To find a crystal among 12 point defects in crystals that contain indium with a defect formation energy of 6.3 eV, within 0.2 eV, the candidates were calculated one by one with SevenNet-l3i5, using SevenNet.

For each candidate, the outward shift of the neighbours from earlier calculations is collected in the table below.

```
candidate    crystal structure                                                defect  mean outward shift of neighbours (Å)
YScInN3                   P3m1                          In vacancy, cell of 23 atoms                                  0.12
AlIn2P3                   P3m1            P vacancy (next to 4 In), cell of 23 atoms                                 -0.16
Mg2Al3InO8                  Cm             O vacancy (site 6 of 8), cell of 55 atoms                                  0.13
Sc3In2N5                  Immm     In-on-Sc antisite (site 2 of 2), cell of 30 atoms                                  0.04
InAgO2                    R-3m                          In vacancy, cell of 27 atoms                                  0.26
AlGaInAs3                 P3m1                   Al-on-Ga antisite, cell of 24 atoms                                 -0.02
Al2In2AsP3                  Pm                    P-on-As antisite, cell of 32 atoms                                 -0.06
Al2GaIn2Sb5                R3m  Sb vacancy (next to 1 Al and 3 Ga), cell of 29 atoms                                 -0.23
AlIn2P2N                  P3m1                          Al vacancy, cell of 23 atoms                                 -0.65
AlIn4P5                    R3m             P vacancy (site 2 of 5), cell of 29 atoms                                 -0.33
La4InGe4Sn                P4/m                   Sn-on-Ge antisite, cell of 30 atoms                                  0.08
Sc6InN7                   C2/m     In-on-Sc antisite (site 3 of 3), cell of 28 atoms                                  0.04
```

Previous results for point defects in crystals that contain indium indicated that the outward shift of the neighbours and the defect formation energy mostly rose together, with a larger outward shift of the neighbours usually meaning a higher defect formation energy. This informed the selection.

Starting with the P vacancy in AlIn4P5, the defect formation energy was found to be 2.0 eV. The result was too low. A candidate with a larger outward shift of the neighbours was therefore chosen, the O vacancy in Mg2Al3InO8 at 0.13 Å, and it gave 5.1 eV. To bring the value up, the search moved to a larger outward shift of the neighbours: the In vacancy in InAgO2, with 0.26 Å, gave 6.2 eV. It was thus the crystal the search had aimed at, and no further candidates were examined.